At what biaxial strain in the (001) plane does the maximum zone-centre phonon frequency without LO shift of GaB2PN2 (I-4m2) reach 895.91 cm⁻¹, to within 2.00 cm⁻¹? This is answered with a series of PBEsol calculations in VASP 6.6.1. Calculations can be carried out only at -1.2, 0, +1.2 and +2.4 %, so any answer is restricted to these settings.

The search begins with a run at -1.2 %. The result is 941.70 cm⁻¹. The first run used a setting at the end of the available range, and its result was too high. Only settings on one side therefore remain, and the next to try is +1.2 %, which gives 910.47 cm⁻¹. A straight line through the last two runs reaches the target at about +2.3 %. The nearest available setting is +2.4 %, which gives 894.94 cm⁻¹. That is within the tolerance of the target value, and no further runs are needed.